# Finding the biaxial strain in the (0001) plane that gives AlInSbP (R3m) a target in-plane stress

This search looks for the biaxial strain in the (0001) plane at which AlInSbP (R3m) reaches an in-plane stress of -1.727 GPa, within 0.200 GPa. I ran the calculations with PET-OMat-S in UPET. In this setup, runs are possible only at -2.4, -1.2, +1.2 and +2.4 %.

The first run, at -2.4 %, gave -2.131 GPa.

At this point the result is too low. I know that more stretching needs more tensile stress, so the next setting to try is +1.2 %. It gave 0.999 GPa.

The results at -2.4 % and +1.2 % enclose the target. A run at -1.2 % gave -1.065 GPa.

I found no setting that gives -1.727 GPa within the tolerance. The settings -2.4 % and -1.2 % are adjacent, and their results lie on either side of the target without reaching it. Of the two, -2.4 % comes closest with -2.131 GPa. Interpolating linearly, the target would be reached at about -1.9 %.